### Search over shear strain between [001] and [100] for a target minimum direct gap in MgH2 (rutile)

The task is to find the shear strain between [001] and [100] at which the minimum direct gap of MgH2 (rutile) reaches 4.246 eV, within 0.010 eV, using WC calculations in GPAW 26.7.0. The available settings were limited to 0, +2.25, +4.5 and +6.75 %.

With the setting at 0 %, the first result is 4.461 eV.

With the first setting already at the limit of the range and its result too high, every remaining candidate lies on one side. Next in line is +4.5 %, with a result of 4.349 eV.

A straight line through the last two runs reaches the target at about +8.6 %. The nearest available setting is +6.75 %, which gives 4.247 eV.

This is within the tolerance, and the search ends after three runs.

All runs described above are listed below in the order in which they were made.

| strain (%) | minimum direct gap (eV) |
|---|---|
| 0 | 4.461 |
| 4.5 | 4.349 |
| 6.75 | 4.247 |